On the strain along [1-100] under uniaxial stress required for a chosen band gap in Ga3InSe3S (P3m1)

The aim is to find the strain along [1-100] under uniaxial stress at which Ga3InSe3S (P3m1) has a band gap of 0.34 eV, to within 0.02 eV. Each run uses PBE+D3(BJ) in the unnamed plane-wave code. The accessible settings are limited to 0, +1.5, +3 and +4.5 %.

Run one is made at +4.5 % and gives 0.24 eV. A value too low at the extreme setting leaves settings on one side only. Of these, +3 % comes next. Its result is 0.34 eV. The target was 0.34 eV. This result is within the tolerance, so no further run is needed.